### Selection of crystals that contain nickel by minimum optical phonon frequency

Among 10 crystals that contain nickel, one with a minimum optical phonon frequency of 70.4 cm⁻¹, within 3.0 cm⁻¹, was sought. Each candidate was calculated in turn with MACE-MPA-0 in MACE. The table below lists the bulk modulus of the candidates, taken from earlier calculations.

```
candidate  structure  bulk modulus (GPa)
LaNi4Au        P-6m2               122.1
SrTiNiAs2      I-4m2                67.9
Co2NiCu2        Imm2               174.1
CoNi3           C2/m               217.2
AlInNi2       P4/mmm               145.1
CoNi2Pt         C2/m               217.0
FeCoNi6       P4/mmm               214.9
NiIr2Si6        Immm               174.5
FeNi2Rh         P3m1               182.9
CoNi3B2           C2               245.7
```

Candidates were chosen using a trend seen in earlier results for crystals that contain nickel, where a higher bulk modulus mostly came with a higher minimum optical phonon frequency.

1. The search started from CoNi2Pt, which gave 108.0 cm⁻¹.
2. To bring the value down, a lower bulk modulus was needed. AlInNi2, with a bulk modulus of 145.1 GPa, came next and gave 71.3 cm⁻¹.

This was the crystal that had been looked for, and the search ended after two runs.